Searching crystals that contain niobium for a target density of states near the Fermi level

Which of these 13 crystals that contain niobium has a density of states near the Fermi level of 0.654 states/eV per atom, to within 0.030 states/eV per atom? We find out by calculating candidates one after another with r2SCAN in Quantum ESPRESSO 7.5. Before these calculations, the structures were relaxed with a different method, PBE.

Here is the known mean atomic mass for every candidate.

```
candidate	structure	mean atomic mass (u)
HfTi2NbN4	P2/m	53
NbSiC2	P3m1	36
NbW	Cmmm	138
TiNbN2	P4/mmm	42
TaNbCo6	P4/mmm	78
TaNb2Ru3	P4/mmm	112
Sr2TiNbO6	P4/mmm	41
NbO2	rutile	42
NbN	zinc blende	53
Nb2SiC	P4/mmm	56
HfTaNb2N4	C2/m	75
NbCo2Ni	P4/mmm	67
TaNbPt6	P4/mmm	181
```

Within crystals that contain niobium, the density of states near the Fermi level is mostly higher when the mean atomic mass is higher, based on earlier results. We lean on that here. For the first candidate, NbSiC2, the density of states near the Fermi level is 0.574 states/eV per atom. Since the value is too low, we try TiNbN2, which has a higher mean atomic mass of 42 u. Result: 0.442 states/eV per atom. That went the wrong way. TiNbN2 does not follow the rule of thumb, which tells us mean atomic mass is not all that counts. On with the search. Since the value is too low, we try NbCo2Ni, which has a higher mean atomic mass of 67 u. Result: 1.176 states/eV per atom. Since the value is too high, we try NbN, which has a lower mean atomic mass of 53 u. Result: 0.658 states/eV per atom. This is the crystal we were looking for, so the search stops after four runs.